Question: at which strain along [100] under uniaxial stress does the density of AlGaPt10P2 (Pmmm) reach 16.21 g/cm³, within 0.01 g/cm³? Answered with SevenNet-0 calculations in SevenNet 0.13.0. Runs are limited to -1.5, 0, +1.5 and +3 %.

Starting at 0 %, the result is 16.24 g/cm³.

The last result is too high, and stretching a crystal usually lowers its density. The next run therefore uses +1.5 % and gives 16.20 g/cm³.

That lies close enough to the target of 16.21 g/cm³, and the search stops here after two runs.